The question is which strain along [001] under uniaxial stress brings the band gap of SiGe5N8 (Pm) to 3.97 eV, within 0.01 eV. Calculations with HSE06@PBE in GPAW answer it. Before these calculations, each structure was relaxed with PBEsol. The available settings are -0.75, 0, +0.75 and +1.5 %. No others can be run.

The search starts at 0 %. The result is 4.01 eV.
That is too high. The direction is not yet clear, so a second run follows at -0.75 %. It gives 4.05 eV.
Fitting a straight line to the last two points puts the target at about +0.75 %. The run at +0.75 %, the nearest option, gives 3.97 eV.
This is within the tolerance. The search ends.